The strain along [0001] under uniaxial stress at which CdZnS2 (P3m1) reaches a given mean nearest-neighbour distance

The runs below search for the strain along [0001] under uniaxial stress that gives CdZnS2 (P3m1) a mean nearest-neighbour distance of 2.3915 Å, allowing 0.0008 Å either way. They were done with PBEsol in GPAW. The data set contains runs for -1, 0, +1 and +2 %, and for no other settings.

Starting at +1 %, the calculation gives 2.3861 Å.

Because stretching a crystal usually moves its atoms apart, a value that is too low tells us which side to search next. The next setting is +2 %, with a result of 2.3917 Å.

That lies close enough to the target of 2.3915 Å, so no further runs are needed.

If one interpolates between the runs, a value of exactly 2.3915 Å corresponds to about +1.96 %.